Matching the minimum direct gap of BN (wurtzite) to a target value through the shear strain between [11-20] and [1-100]

For BN (wurtzite), the shear strain between [11-20] and [1-100] giving a minimum direct gap of 9.222 eV (within 0.009 eV) is determined by a series of HLE17 runs in VASP 6.6.1. Relaxation of the structures had been carried out beforehand with HSE06. Calculations are available for 0, +0.75, +1.5 and +2.25 % only.

The search is started at 0 %, which gives 9.414 eV. Since the value at the extreme setting was already too high, the search is limited to the settings on one side. +1.5 % is tried next and gives 9.353 eV. The change was in the right direction but too small. A run further on, at +2.25 %, gives 9.227 eV. This is within the tolerance, and the search is ended.